## Pd8Mo (I4/mmm): density against share of Pd replaced by Rh

Target: density of Pd8Mo (I4/mmm) at 11.902 g/cm³ ± 0.060 g/cm³. Variable: share of Pd replaced by Rh. Method r2SCAN, program unnamed. Runs are available only at 0, 12.5, 62.5, 87.5 and 100 %.

Initial setting 62.5 %, result 12.076 g/cm³. Too high. One run does not show the direction, so a second run at 0 %: 11.759 g/cm³. Estimate by straight line: 28 %. Next run at 12.5 %: 11.796 g/cm³. Search ends without a match. The target, 11.902 g/cm³, falls between the results for the adjacent settings 12.5 % and 62.5 %, and both miss the tolerance. 12.5 % comes closest with 11.796 g/cm³. A straight line between them crosses the target near 31 %.